One at a time, candidates from 14 crystals of space group P3m1 that contain germanium are calculated with SevenNet-l3i5 in SevenNet until one shows a maximum zone-centre phonon frequency without LO shift of 413 cm⁻¹, within 20 cm⁻¹. For each candidate the volume per atom is already known from earlier work of this kind and appears in the table that follows.

```
candidate,volume per atom (Å³)
Ge7Sn,25.15
Si5GeC6,10.79
CsRbGeF6,18.90
Si5GeSnC5,12.79
Si7Ge4PbC4,16.70
SiGe3Pb2,28.58
RbAgGeF6,17.08
Si7Ge5,21.68
Si3Ge,21.22
NbGeC2,13.41
Co2Ni2SiGe,11.21
TaGeSnC,19.37
Si3Ge2Sn,23.70
RbNaGeF6,17.03
```

Among crystals of space group P3m1 that contain germanium, a larger volume per atom has mostly gone together with a lower maximum zone-centre phonon frequency without LO shift in earlier results, and the choice of candidates follows this trend.

The calculation for the first candidate, Si7Ge4PbC4, yields 810 cm⁻¹.

This is too high, so a crystal with a larger volume per atom comes next: SiGe3Pb2, with a volume per atom of 28.58 Å³. It gives 318 cm⁻¹.

A linear estimate from the last two results places the target near a volume per atom of 26.29 Å³. The closest remaining candidate is Ge7Sn, at 25.15 Å³, which yields 226 cm⁻¹.

The result for Ge7Sn moved away from the target, against the rule of thumb, so the volume per atom is not all that counts. The search goes on. To raise the value, a crystal with a smaller volume per atom is needed. TaGeSnC, with 19.37 Å³, gives 582 cm⁻¹.

A straight line through the last two results puts the target at a volume per atom of about 22.11 Å³. Among the crystals left, Si7Ge5 comes nearest, with 21.68 Å³, and it gives 441 cm⁻¹.

The value exceeds the target, so the search moves to a larger volume per atom, taking Si3Ge2Sn (23.70 Å³). Its result is 427 cm⁻¹.

This crystal meets the target, and the search ends after six runs.